Maximum atomic spin moment of Ba2TaRuO6 (P4/mmm) as a function of strain along [100] under uniaxial stress

For Ba2TaRuO6 (P4/mmm), the strain along [100] under uniaxial stress is sought that gives a maximum atomic spin moment of 0.26 μB to within 0.02 μB. Each setting is evaluated with PBEsol in Quantum ESPRESSO. Calculations are available only at -3, -2, -1 and 0 %, so the question can be answered only for these settings.

Starting at 0 %, the calculation returns 0.48 μB. Because the opening run at the extreme end of the range already produced a value above the target, the search could move in one direction only. At -1 % the result was 0.41 μB. Drawing a straight line through the two most recent results puts the target near -3.1 %. The closest setting that can be used, -3 %, yields 0.04 μB. A straight line through the last two runs reaches the target at about -1.8 %. The nearest available setting is -2 %, which gives 0.26 μB. This lies within the tolerance, and the search ends.